For LuTiSeO6 (P312), the goal is a density of 6.48 g/cm³ within 0.02 g/cm³, and PBE calculations in VASP 6.6.1 are used to find the pressure that achieves it. Runs were possible at 0, 4, 8 and 12 GPa and at no other settings, which limits the question to these points.

At 4 GPa, the initial run gives 6.34 g/cm³. The value so far was too low. Because pressure raises the density, the next run used 12 GPa, which gave 6.63 g/cm³. From the last two runs, a linear estimate puts the target at roughly 7.9 GPa. At 8 GPa, the closest setting available, the result is 6.49 g/cm³. The value is therefore acceptable, and the search concludes after three runs in total.